A crystal with a density of states near the Fermi level of 1.10 states/eV per atom, within 0.01 states/eV per atom, was sought among 10 films with (0001) faces that contain ruthenium. The density of states near the Fermi level was calculated for one candidate after another with PBE in GPAW. Earlier calculations have already provided the mean nearest-neighbour distance of every candidate. These values are listed here:

```
candidate     crystal structure                     film  mean nearest-neighbour distance (Å)
GaRu3(0001)            P6_3/mmc                    6.5 Å                               2.6265
RuMo(0001)                    –   9 Å, Mo at the surface                               2.6410
Ir2Ru3(0001)                  –  11 Å, Ir at the surface                               2.6514
Ru3Mo2(0001)                  –  11 Å, Mo at the surface                               2.6650
Ru3Re(0001)            P6_3/mmc                    8.7 Å                               2.5680
RhRu(0001)                    –   9 Å, Rh at the surface                               2.6318
PdRu(0001)                    –   9 Å, Pd at the surface                               2.6361
Ru(0001)                    hcp                   10.7 Å                               2.6104
Co2Ru(0001)           CdI2 type                   12.5 Å                               2.5099
Pt2Ru3(0001)                  –  11 Å, Pt at the surface                               2.6510
```

Among films with (0001) faces that contain ruthenium, earlier results indicate that the density of states near the Fermi level is mostly lower where the mean nearest-neighbour distance is larger. This served as a guide in the search.

First, Ru3Re(0001) was calculated, with a result of 1.24 states/eV per atom. Too high a result was obtained, and the next candidate, GaRu3(0001), was picked for its larger mean nearest-neighbour distance of 2.6265 Å. Its result is 1.22 states/eV per atom. The result exceeded the target, and Ir2Ru3(0001), whose mean nearest-neighbour distance was 2.6514 Å, was chosen for its larger mean nearest-neighbour distance. It gave 1.10 states/eV per atom. With this value the target of 1.10 states/eV per atom is reached within the tolerance, and this crystal was taken as the answer after three runs.